# Finding the biaxial strain in the (001) plane that gives SiSn3C4 (P-43m) the band gap we want

Our goal here is a band gap of 2.355 eV for SiSn3C4 (P-43m), within 0.020 eV. We vary the biaxial strain in the (001) plane and calculate each setting with GLLB-SC in GPAW 26.7.0. We take the crystal structures as relaxed beforehand with PBE, and compute everything here on top of them. We can only run calculations at -2.4, -1.2, 0, +1.2 and +2.4 %, so those are the settings we have to work with.

At −2.4 %, our first calculation gives 2.468 eV.

Starting at an end of the range, we get a value that is too high. That leaves one direction to search in. −1.2 % comes next and gives 2.418 eV.

A straight line through our last two results says about +0.3 %. We pick 0 %, the setting nearest to it, and get 2.364 eV.

This one lands close enough to 2.355 eV, inside the tolerance, and the search ends.

Let's put every run in one table, in the order we made them.

```
strain (%)  band gap (eV)
−2.4                2.468
−1.2                2.418
0                   2.364
```